### Finding the biaxial strain in the (0001) plane that gives AlInO3 (R3c) the wanted minimum direct gap

I want to know at which biaxial strain in the (0001) plane the minimum direct gap of AlInO3 (R3c) comes to 2.432 eV, within 0.010 eV. To find out, I run PBEsol calculations in Quantum ESPRESSO. I can only run the calculation at the following settings: -1.6, -0.8, 0, +0.8 and +1.6 %.

My first run is at 0 %. The result is 2.400 eV. This falls short of the target. To learn which way the value moves, I need a second run, and at -1.6 % I get 2.525 eV. The runs at -1.6 % and 0 % bracket the target. A run at -0.8 %, in between, gives 2.467 eV. The search ends without a match. -0.8 % and 0 % are neighbouring settings whose results bracket 2.432 eV, yet both miss the tolerance. I report 0 % as the closest, at 2.400 eV, and a linear interpolation puts the target near -0.38 %.